We look for the biaxial strain in the (110) plane that gives GaN (zinc blende) a strain normal to the plane of -0.5 %, to within 0.1 %, using PET-OMat-S in UPET 0.3.1. The setup allows runs at -2.4, -1.2, +1.2 and +2.4 % and at no other settings.

Starting point -2.4 %. Result: 1.3 %. The current value is too high. Because a crystal that is stretched in a plane usually gets thinner across it, the search continues with +1.2 % and gets -0.5 %. That lies close enough to -0.5 %, and the search ends after two runs.